# Screening crystals of four elements for a target formation energy

Which of 9 crystals of four elements has a formation energy of -0.567 eV/atom, within 0.070 eV/atom? We calculate the formation energy for one candidate at a time with LDA in SIESTA 5.4.2. For each candidate, earlier calculations supply the volume per atom, shown in the table that follows.

| candidate | structure | volume per atom (Å³) |
|---|---|---|
| Pt2SnSe3S3 | Cm | 20.158 |
| RbAlC2O6 | R-3 | 11.591 |
| TiSnPb2O6 | I4mm | 12.698 |
| ZnCd2Hg2Se5 | Imm2 | 26.689 |
| Si2GeSnO8 | P-4m2 | 20.529 |
| SrCaRu2O6 | Amm2 | 11.132 |
| Li2AgPSe4 | I-42m | 22.058 |
| SbAs5Te7Se2 | P3m1 | 26.680 |
| NbVBC | R3m | 10.192 |

For crystals of four elements, earlier results indicate that the volume per atom and the formation energy mostly rise together. The search therefore picks candidates by their volume per atom.

First, we calculate ZnCd2Hg2Se5 and obtain -0.401 eV/atom. To bring the result down toward the target, we choose a smaller volume per atom: SbAs5Te7Se2 with 26.680 Å³, giving -0.055 eV/atom. The result for SbAs5Te7Se2 moves away from the target, against the rule of thumb, so the volume per atom does not decide the outcome alone. The search continues. Since the value is too high, the next choice is Li2AgPSe4, with a smaller volume per atom of 22.058 Å³. The calculation returns -0.520 eV/atom. This meets the target of -0.567 eV/atom, and the search stops after three runs.